Share of Pd replaced by Pt required for a target lattice parameter a in NiCuPd4Sn2 (Pmmm)

For NiCuPd4Sn2 (Pmmm), the share of Pd replaced by Pt giving a lattice parameter a of 3.8777 Å, within 0.0005 Å, was sought. The runs used PBEsol in the unnamed plane-wave code. Runs were available for 0, 6.25, 12.5 and 25 %, and only for these.

Starting at 6.25 %, the calculation returned 3.8744 Å. The value was below the target. With one run only the direction was unknown, so 0 % was tried next, giving 3.8736 Å. The straight line through the last two points crossed the target at about 32.0 %. At 25 %, the nearest setting, the result was 3.8829 Å. Taking a straight line through the previous two runs, the target lay at about 11.0 %. 12.5 % was the nearest setting available and gave 3.8776 Å. This was within the tolerance, and the search ended after four runs.